# Finding the biaxial strain in the (0001) plane that gives Zn2Cd2Te3Se (R3m) the wanted minimum direct gap

For Zn2Cd2Te3Se (R3m), we search for the biaxial strain in the (0001) plane that gives a minimum direct gap of 0.514 eV, within 0.010 eV. Each run uses PBE in SIESTA 5.4.2. We pick the answer from -3.6, -2.4, -1.2 and 0 %, because those are the only settings we can run.

We start at -2.4 % and get 0.483 eV. The value is too low. With only one run we cannot tell the direction, so a second run at 0 % follows and gives 0.564 eV. A straight line through the last two points meets the target at roughly -1.5 %. At -1.2 %, the nearest setting, we get 0.533 eV. We find no setting that hits 0.514 eV. The results for -2.4 % and -1.2 % sit on either side of it, both outside the tolerance. Of the two, -1.2 % is closer, with 0.533 eV. A straight line through both results crosses 0.514 eV near -1.7 %.